**Finding the strain along [001] under uniaxial stress that gives YAlO3 (Pnma) a chosen density**

In this part I wanted to find out at which strain along [001] under uniaxial stress the density of YAlO3 (Pnma) reaches 5.240 g/cm³, within 0.004 g/cm³. To answer this I ran calculations with PET-OMat-S in UPET 0.3.1. The settings available to me were -2, -1, 0, +1 and +2 %, and no others.

I began with a run at 0 %, which gave 5.218 g/cm³.

The value so far was too low. Since stretching a crystal usually lowers its density, I moved to -1 %, which gave 5.240 g/cm³.

The result is within the tolerance, which ended the search after two runs.